The question is which of 8 crystals that contain bismuth has a volume per atom of 10.785 Å³, within 0.500 Å³. The volume per atom was calculated for one candidate at a time, with LDA in GPAW 26.7.0. Each candidate's mean atomic mass, which was available beforehand, is given below.

```
candidate          mean atomic mass (u)
TiCo2Bi (Heusler)                 93.68
Ba2TaBiO6 (Fm-3m)                 76.06
ScBi (rock salt)                 126.97
GaBiSO6 (P312)                    45.20
CoCuSnBi (P3m1)                  112.54
GeBi2S4 (I-4m2)                   88.40
BiAsTe2S (R3m)                   114.23
TlBiTe2 (R-3m)                   167.14
```

Earlier results for crystals that contain bismuth show that those with a higher mean atomic mass mostly also have a larger volume per atom, and this is used to guide the choice of candidates.

1. The first candidate is CoCuSnBi, with a calculated volume per atom of 17.668 Å³.
2. The value is too high. Moving to a lower mean atomic mass, the next candidate was Ba2TaBiO6, with 76.06 u, and it gave 15.334 Å³.
3. Since the result is above the target, I chose a crystal with a lower mean atomic mass, namely GaBiSO6 (45.20 u), which gave 11.057 Å³.

This crystal is therefore the one that was sought.